## Finding the thickness of a film with (11-20) faces that gives Mg4TeSe3 (R3m) the electron affinity we want

The question here is simple: which thickness of a film with (11-20) faces gives Mg4TeSe3 (R3m) an electron affinity of 3.36 eV, to within 0.01 eV? We answer it step by step with PBE calculations in VASP 6.6.1. Runs are possible at 4.3, 6.5, 8.7 and 10.8 Å, and at no other settings in between or beyond these.

We begin at 8.7 Å, which gives 3.49 eV. Too high, then. One run alone does not show the direction, so we also run at 4.3 Å, which gives 3.25 eV. Because the target sits between the results at 4.3 Å and 8.7 Å, we run at 6.5 Å next. The result is 3.36 eV. This is within the tolerance, so the search ends here.

The runs discussed above are collected in the table below, in the order in which they were carried out.

| thickness (Å) | electron affinity (eV) |
|---|---|
| 8.7 | 3.49 |
| 4.3 | 3.25 |
| 6.5 | 3.36 |